To see at which strain along [010] under uniaxial stress Li3FeN2 (Ibam) attains a mean nearest-neighbour distance of 1.965 Å, within 0.001 Å, we run a sequence of calculations with PBEsol in VASP. It is worth stating the constraint explicitly: the only settings available for runs are -2.4, -1.2, 0, +1.2 and +2.4 %.

At 0 %, the starting point, the result is 1.974 Å.
The value so far is too high. Since stretching a crystal usually moves its atoms apart, the next setting should lie on the side this indicates, and so we take -1.2 %, which gives 1.970 Å.
The straight line through the two most recent results crosses the target close to -2.7 %. So we run at -2.4 %, the nearest setting, and get 1.965 Å.
This result is within the tolerance, so the search is finished.